# Finding a crystal of chosen minimum direct gap among crystals of space group Pmm2

This brief searches 12 crystals of space group Pmm2 for a minimum direct gap of 2.672 eV within 0.090 eV. Candidates are calculated one by one with PBEsol in VASP. For each candidate, the mean nearest-neighbour distance from earlier calculations is as follows.

| candidate | mean nearest-neighbour distance (Å) |
|---|---|
| Al5InSb2As4 | 2.53 |
| KHf2BiO6 | 2.14 |
| AlGa2InSb4 | 2.68 |
| Zr3TiS8 | 2.42 |
| ZrTiSn2O6 | 2.00 |
| AlGaTeS2 | 2.34 |
| Ca2ScNbO6 | 2.01 |
| LiHf2AlO6 | 1.96 |
| NaZr2AlO6 | 1.99 |
| Hf3SiO8 | 1.90 |
| Na2TaNbO6 | 2.06 |
| Zr2ZnPbS6 | 2.40 |

Among crystals of space group Pmm2, a larger mean nearest-neighbour distance has mostly gone with a smaller minimum direct gap in earlier results. The choice follows this.

The first candidate is Ca2ScNbO6, with a minimum direct gap of 2.562 eV. The result falls short, so a smaller mean nearest-neighbour distance is tried: NaZr2AlO6, at 1.99 Å, gives 2.489 eV. Against the rule of thumb, NaZr2AlO6 lands further from the target. The mean nearest-neighbour distance alone does not decide the outcome, and the search goes on. As the value is below the target, LiHf2AlO6 is chosen next for its smaller mean nearest-neighbour distance of 1.96 Å. It yields 2.631 eV. This crystal is the one sought, and the search ends.